## Which of the crystals that contain tin has the required band gap?

Among 11 crystals that contain tin, which one has a band gap equal to 2.18 eV, to within 0.09 eV? We answer this by calculating the band gap of candidates in turn, using PBE in VASP.

For each candidate the mean nearest-neighbour distance has been calculated before, and the values are listed in the table.

| candidate | structure | mean nearest-neighbour distance (Å) |
|---|---|---|
| SiSn | Pmm2 | 2.5486 |
| HfSn3O8 | P-4m2 | 2.0500 |
| SiSnSe4 | Fmm2 | 2.3888 |
| Hf2TiSnPb4O12 | Imm2 | 2.0957 |
| La2Al2Au6SiSn | C2/m | 2.7798 |
| KScSn2O6 | P4/mmm | 2.1764 |
| ZnAl6SnN8 | Pm | 1.9134 |
| La6SnPb | P4/mmm | 3.5672 |
| SrTi2SnO6 | Fm-3m | 2.1355 |
| TiSnO3 | Imma | 2.0927 |
| Nb3SnS8 | P-4m2 | 2.4974 |

Earlier results for crystals that contain tin show that those with a larger mean nearest-neighbour distance mostly have a smaller band gap. We use this to guide the choice.

Starting with SiSnSe4, the calculation gives 0.98 eV.

To bring the value up, we move to ZnAl6SnN8, whose mean nearest-neighbour distance of 1.9134 Å is smaller. Its result is 2.24 eV.

With this result we have found the crystal sought, and the search ends.